This memo tracks a search over 11 crystals that contain sodium. Target effective electron mass: 0.36 mₑ, within 0.02 mₑ. Runs use WC in GPAW, one crystal at a time. The input structures had already been relaxed using PBEsol. Earlier runs already give the band gap for all candidates. See the table.

```
candidate,structure,band gap (eV)
Na2O,Pn-3m,0.693
NaLiMn2Cl6,R3,2.113
NaNbO3,P4/mbm,1.659
Na2SiO3,Cmc2_1,3.982
NaAsTeSe,R3m,0.846
NaPTeSe,R3m,0.659
NaZnHBr2,Pmmm,1.511
NaCdHBr2,Pmmm,1.446
K2NaGaAs2,Ibam,0.924
NaYSO,Pmm2,1.935
Na2Zn2SeC,P4mm,0.528
```

For crystals that contain sodium, earlier results show a trend: those with a larger band gap mostly have a larger effective electron mass. The search uses this.

NaLiMn2Cl6 is calculated first and gives 2.83 mₑ.

Too high. We choose Na2Zn2SeC, with a smaller band gap of 0.528 eV. It gives 0.12 mₑ.

The last two results, on a straight line, point to a band gap of about 0.668 eV. NaPTeSe (0.659 eV) is nearest and gives 0.13 mₑ.

The result is below target. We move to a larger band gap and pick K2NaGaAs2 (0.924 eV). Result: 0.12 mₑ.

The result for K2NaGaAs2 moved away from the target, against the rule of thumb. The band gap does not decide alone. The search continues. Since the value is too low, we choose NaCdHBr2, which has a larger band gap of 1.446 eV. The calculation yields 0.37 mₑ.

The target was 0.36 mₑ. This crystal meets it, so the search stops.